Which of 14 crystals of three elements has a volume per atom of 16.497 Å³, within 0.800 Å³? Candidates are calculated one at a time with LDA in CP2K 2026.2. Each candidate is listed with its known mean atomic mass:

```
candidate         structure  mean atomic mass (u)
CrNiB8                 C2/m                 19.72
GeSnS2                   Cm                 63.86
MgGeN2               Pna2_1                 31.24
HgZnTe2                 R3m                130.29
Co4Si3Ge                 R3                 49.08
GaInO3                  R32                 46.51
AlCuSe2               I-42d                 62.12
CsCdF3     cubic perovskite                 60.46
CdSnS2               P4/mmm                 73.81
Ga2BrN                P-6m2                 58.34
AlB3N4                P-43m                 14.43
MgPbBi2              P4/mmm                162.37
Al3BP4                   Cc                 26.96
Al4CuMo              I4/mmm                 44.57
```

Among crystals of three elements, earlier results show that a higher mean atomic mass mostly goes with a larger volume per atom. This guides the choice of candidates.

Run 1: Ga2BrN, giving 20.293 Å³. Since the value is too high, the next candidate is Al4CuMo, whose mean atomic mass is lower (44.57 u). Result: 16.881 Å³. This crystal is the one sought, and the search ends.